Among 15 crystals that contain aluminium, one with a formation energy within 0.09 eV/atom of -2.48 eV/atom is sought. Calculations with PBE in VASP are run for one candidate at a time. From earlier calculations, the candidates have the following values of the mean nearest-neighbour distance.

| candidate | structure | mean nearest-neighbour distance (Å) |
|---|---|---|
| LaAl2B | P6_222 | 2.434 |
| CsHf2AlS5O | Amm2 | 2.321 |
| AlSbO4 | P6_3mc | 1.765 |
| Al2GaInP4 | Cm | 2.398 |
| Al4CdCuO8 | F-43m | 1.956 |
| Mn2AlB2 | Cmmm | 2.007 |
| AlGa6Sb4As3 | R3m | 2.563 |
| SrAlCdSi2 | P3m1 | 2.730 |
| AlGa5Sb3As2P | Pm | 2.511 |
| ZnAlInO4 | Imma | 1.993 |
| Al4GaInAs4P2 | Pmm2 | 2.433 |
| LiAlO2 | P3m1 | 1.783 |
| Ti4AlN3 | P6_3/mmc | 2.186 |
| AlH3 | Fd-3m | 1.723 |
| Al3In3As4P2 | C222 | 2.497 |

For crystals that contain aluminium, earlier results suggest that the formation energy is mostly higher where the mean nearest-neighbour distance is larger. Candidates are chosen with this in mind. For CsHf2AlS5O, the first candidate, the result is -1.49 eV/atom. Since the value is above the target, a candidate with a smaller mean nearest-neighbour distance is chosen: ZnAlInO4, at 1.993 Å. Its result is -2.01 eV/atom. That is too high, so a crystal with a smaller mean nearest-neighbour distance comes next: LiAlO2, with 1.783 Å. It gives -2.50 eV/atom. The search ends here, since this crystal meets the target of -2.48 eV/atom.